The question to be answered is which of 9 crystals of three elements has an effective hole mass of 2.253 mₑ, within 0.060 mₑ. The effective hole mass is calculated for one candidate at a time with HSE06 in VASP. Earlier calculations provide the band gap for every candidate, as given in the following table.

| candidate | structure | band gap (eV) |
|---|---|---|
| CsPbBr3 | cubic perovskite | 2.311 |
| ZnGeSb2 | I-42d | 0.489 |
| CsNa2P | Heusler | 1.596 |
| Ca2SnO4 | I4/mmm | 4.603 |
| ScRhS | half-Heusler | 0.351 |
| ZrSn3O8 | Immm | 3.624 |
| HfSiO4 | I4_1/amd | 7.240 |
| InBN2 | R3m | 2.051 |
| Mg6Se5S | C2/m | 2.768 |

Earlier results for crystals of three elements show a tendency for a larger band gap to go with a larger effective hole mass, and this tendency guides the search. The first candidate chosen is InBN2. Its effective hole mass is calculated as 0.441 mₑ. This is too low, so a crystal with a larger band gap is taken next: HfSiO4, whose band gap is 7.240 eV. It gives 2.280 mₑ. This crystal is therefore the one sought, and the search is ended.